The question here is which of 11 crystals of space group P2 has an electronic permittivity of 6.00, within 0.08. I calculated the electronic permittivity for one candidate at a time with r2SCAN in the unnamed plane-wave code.

For each candidate, the band gap was already available from earlier calculations. These values are as follows.

| candidate | band gap (eV) |
|---|---|
| SnSiO4 | 2.902 |
| HfSn3O8 | 3.030 |
| HfSiO4 | 5.276 |
| LuTa2InO8 | 4.201 |
| TaNbGa2O8 | 3.751 |
| Hf3SnO8 | 4.412 |
| Sc2TaNbO8 | 4.185 |
| SiGeO4 | 5.109 |
| TaNbIn2O8 | 3.926 |
| Zr2Si3GeO12 | 4.997 |
| TaNbBi2O8 | 2.696 |

Earlier results for crystals of space group P2 show that those with a larger band gap mostly have a lower electronic permittivity, and I used this to guide the choice.

I began with Sc2TaNbO8, which gave 4.82. With the result too low, a smaller band gap was called for, and HfSn3O8 (3.030 eV) came next, giving 4.22. With HfSn3O8, the value moved away from the target instead of toward it, so the band gap cannot be the only factor. To bring the value up, I chose TaNbBi2O8, whose band gap is smaller at 2.696 eV. Its result was 6.01. With this result inside the tolerance, this crystal is the one sought, found after three runs.